This memo records a search for the share of Ge replaced by Si at which Ge3SnO8 (C2/m) reaches a band gap of 5.24 eV, give or take 0.10 eV. All runs use PBE0@PBE in GPAW 26.7.0. Before these calculations, all structures had been relaxed with r2SCAN. Only the following settings can be run: 0, 33.3, 66.7 and 100 %.

My first setting was 100 %, which gives 6.22 eV.

The first run was at the end of the setting range, and its value was too high. With only one direction left, I moved to 33.3 %, which gave 4.52 eV.

A linear estimate from the last two points puts the target near 62 %. I ran the closest setting, 66.7 %, and got 5.26 eV.

This is close enough to the target of 5.24 eV, and the search ends after three runs.

The complete run log, in order of execution, is as follows.

```json
[
  {"share replaced (%)": 100, "band gap (eV)": 6.22},
  {"share replaced (%)": 33.3, "band gap (eV)": 4.52},
  {"share replaced (%)": 66.7, "band gap (eV)": 5.26}
]
```